Of 10 point defects in crystals that contain carbon, the aim was to identify one with a change in volume per atom of 6.4 %, to within 0.2 %. The change in volume per atom was obtained with PBE in Quantum ESPRESSO, candidate by candidate.

Values of the distance to the site's neighbours for all candidates came from earlier calculations and are shown below.

| candidate | crystal structure | defect | mean distance to neighbours (Å) |
|---|---|---|---|
| HfSiC2 | R3m | Sb-doped, +2.25% biaxial strain in the (0001) plane, cell of 28 atoms | 2.23 |
| HfNbCN | P4/mmm | 25% P | 2.48 |
| HfTa2NbC4 | Cmmm | 25% Zr | 2.31 |
| Nb3W3C5 | Cm | 20% B | 2.22 |
| TiMo3CN3 | P3m1 | 5.56% B | 2.18 |
| Si2C | C2/m | 12.5% As | 2.16 |
| Si2GeC | P3m1 | 6.25% Ga | 2.17 |
| ZrSiC2 | P3m1 | 16.7% Nb | 2.08 |
| RbC8 | P6/mmm | 12.5% N | 1.43 |
| TaW2CN2 | Cm | 16.7% P | 2.35 |

Among point defects in crystals that contain carbon, earlier results had shown that a larger distance to the site's neighbours was mostly accompanied by a larger change in volume per atom. I used this to choose the next candidate.

The calculation for Si2GeC with 6.25% Ga, the first candidate, gave 0.4 %. The value fell short of the target, and TaW2CN2 with 16.7% P, whose distance to the site's neighbours of 2.35 Å was larger, was calculated next. It gave 5.1 %. From the last two results, a straight line suggested a distance to the site's neighbours of about 2.40 Å. Among those left, HfNbCN with 25% P was nearest at 2.48 Å, and its result was 6.4 %. With this result the crystal being looked for had been found, after three runs.